Finding a wanted ionisation energy among films that contain cadmium

The search covers 10 films that contain cadmium, with the goal of an ionisation energy of 6.426 eV to within 0.050 eV. Candidates are calculated one by one with HSE06@PBE as implemented in GPAW 26.7.0. Structural relaxation was done separately, with PBEsol, before the properties were calculated.

Values of the band gap for the candidates are known from earlier calculations and are collected below.

```
candidate        crystal structure                    film  band gap (eV)
CdS2(001)                     Pa-3                   6.3 Å          2.198
Cd3Te2S(10-10)                   –  12 Å, S at the surface          1.778
ZnCd3Se4(11-20)               P3m1                   8.4 Å          2.504
CdZnS2(11-20)                 P3m1                   5.9 Å          3.332
CdTe(110)              zinc blende                   4.6 Å          2.701
Cd5S3O2(110)                     –  10 Å, O at the surface          1.643
ZnCdSeS(11-20)                P3m1                   4.0 Å          3.537
MgCdS2(110)                 P4/mmm                  15.9 Å          1.143
CaCdS2O8(010)                 Amm2                   3.5 Å          5.088
Cd2SeS(11-20)                  R3m                   4.2 Å          2.844
```

For films that contain cadmium, earlier results show a general trend: where the band gap is larger, the ionisation energy is mostly higher. This trend guides the choice. For the first candidate, Cd5S3O2(110), the calculated ionisation energy is 6.110 eV. The value falls short of the target. The next choice is CdS2(001), which has a larger band gap of 2.198 eV, and the calculation gives 5.677 eV. Contrary to the rule of thumb, CdS2(001) gives a value further from the target. This shows that the band gap does not decide the outcome alone, and the search goes on. Since the result is below the target, a crystal with a larger band gap is chosen next. This is CdZnS2(11-20), whose band gap is 3.332 eV, and its result is 6.841 eV. Drawing a straight line through the two most recent results points to a band gap near 2.928 eV. Among the crystals left, Cd2SeS(11-20), at 2.844 eV, is nearest, and its result is 6.422 eV. That result is within the tolerance, so this is the crystal that was sought.